Calculations with PBEsol (unnamed code) are used to find the biaxial strain in the (010) plane that brings the density of ZrTi2NbSi6Ge2 (C222) to 5.42 g/cm³, within 0.01 g/cm³. Calculations are available only at the following settings: -1.6, -0.8, 0, +0.8 and +1.6 %.

The first run, at 0 %, gives 5.49 g/cm³. The current value is too high. Since stretching a crystal usually lowers its density, the next run uses +1.6 % and gives 5.35 g/cm³. From a straight line through the last two runs, the target lies at about +0.80 %. The run at +0.8 %, the closest available setting, gives 5.42 g/cm³. This agrees with the target within the tolerance. The search ends after three runs.

The runs, in chronological order, are summarized in the following table.

```
strain (%)  density (g/cm³)
0                      5.49
1.6                    5.35
0.8                    5.42
```